# Finding the biaxial strain in the (10-10) plane that gives GaSb (wurtzite) the required maximum zone-centre phonon frequency without LO shift

We want the biaxial strain in the (10-10) plane at which GaSb (wurtzite) has a maximum zone-centre phonon frequency without LO shift of 236.7 cm⁻¹, to within 1.0 cm⁻¹. The runs below use PBEsol in SIESTA. Keep in mind that the calculations are available at -3, -2, -1 and 0 % and at no other settings.

At 0 %, the result is 225.5 cm⁻¹. Starting from an extreme setting, the first result was too low. Settings on that side are exhausted by definition, so we move inward to −1 %. The result there is 226.7 cm⁻¹.

We moved toward the target but did not reach it, so we continue to −2 %. The result is 233.2 cm⁻¹. Fitting a straight line to the last two runs gives about −2.5 %. The nearest available setting, −3 %, yields 240.6 cm⁻¹. The target of 236.7 cm⁻¹ is bracketed by −3 % and −2 %, two neighbouring settings, and no available setting hits it within the tolerance. We report −2 % as the closest, at 233.2 cm⁻¹. Drawing a straight line between the two results gives a crossing at about −2.5 %.